The question is at which pressure the minimum direct gap of CdS (zinc blende) reaches 2.126 eV, within 0.010 eV. I answer it with HSE06 calculations in PySCF. The crystal structures were relaxed beforehand with PBEsol. The set of settings I can compute is fixed to 0, 2, 4 and 8 GPa, and no other setting can be checked.

I begin with a run at 0 GPa and obtain 1.872 eV.

2 GPa is my second choice: the first run sat at one end of the available settings and returned a value that was too low, so the remaining options all lie on one side. The run with 2 GPa gives 1.947 eV.

Drawing a straight line through the last two runs puts the target at roughly 6.8 GPa. I take 8 GPa, the nearest available, and get 2.122 eV.

That meets the target of 2.126 eV within the tolerance, and the search ends after three runs.